We search for the share of Cl replaced by Br that brings the ionisation energy of MnCdCl4 (single layer) to 6.27 eV. The tolerance is 0.01 eV. All runs use PBEsol in VASP 6.6.1. Calculations can be done for 0, 50, 75 and 100 % and for no other setting.

The search begins with a run at 50 %, which gives 6.18 eV.

The value is below the target. The direction is not yet known, so a second run follows at 0 %. It gives 6.27 eV. This result meets the target. The search stops after two runs.